Task: pick out, from 12 crystals of space group I4/mmm, one with a density of 7.3 g/cm³ (within 0.3 g/cm³). The density comes from WC runs in SIESTA, one crystal per run.

We start from the mean atomic mass, which is known for all candidates:

| candidate | mean atomic mass (u) |
|---|---|
| Ge3Te2Se | 92 |
| Hf2VC3 | 74 |
| Pb3Te2Se | 159 |
| YSc2N3 | 37 |
| In | 115 |
| Rb2CaH4 | 31 |
| MoSi2 | 51 |
| Hf2TiC3 | 73 |
| Sc2GaN3 | 34 |
| Cu5Ag3 | 80 |
| SrAl4 | 39 |
| Sn3Te2Se | 115 |

In crystals of space group I4/mmm, mean atomic mass and density mostly move together. Those with a higher mean atomic mass tend to have a higher density. We choose with this in mind.

Our first choice is Ge3Te2Se. The calculation gives 6.1 g/cm³.

Too low. The next candidate should have a higher mean atomic mass. We take In (115 u), which gives 7.3 g/cm³.

So this crystal is the one sought. We stop here.